## Finding the pressure that gives WMoSeS3 (P3m1) a target mean nearest-neighbour distance

At which pressure does the mean nearest-neighbour distance of WMoSeS3 (P3m1) reach 2.3958 Å, within 0.0004 Å? I answer this with LDA calculations in Quantum ESPRESSO. I could only run the calculations at 0, 1, 2 and 3 GPa.

I start at 2 GPa, which gives 2.3984 Å.

So far the result is too high, and pressure usually brings the atoms closer together. I therefore tried 3 GPa next and got 2.3957 Å.

This meets the target: at 3 GPa the value is 2.3957 Å, after two runs.